Question: which of 8 crystals of space group P6/mmm that contain cobalt has a density of states near the Fermi level of 1.59 states/eV per atom, within 0.04 states/eV per atom? The density of states near the Fermi level is calculated one candidate at a time with PBEsol in GPAW 26.7.0. The table lists the volume per atom of each candidate, taken from earlier calculations.

```
candidate  volume per atom (Å³)
CoSi                       12.3
AlCo                       13.7
LaCo5                      13.9
YCo5                       13.2
HfCo3P2                    12.0
ScCo3B2                    10.0
GaCo                       13.8
ZnCo                       13.9
```

Earlier results for crystals of space group P6/mmm that contain cobalt show that those with a larger volume per atom mostly have a higher density of states near the Fermi level. This guides the choice of the next candidate.

The first candidate is AlCo. Its density of states near the Fermi level comes out as 1.19 states/eV per atom. Too low, so a crystal with a larger volume per atom is next: LaCo5 (volume per atom 13.9 Å³). It gives 1.56 states/eV per atom. This crystal is the one that was looked for, and the search ends.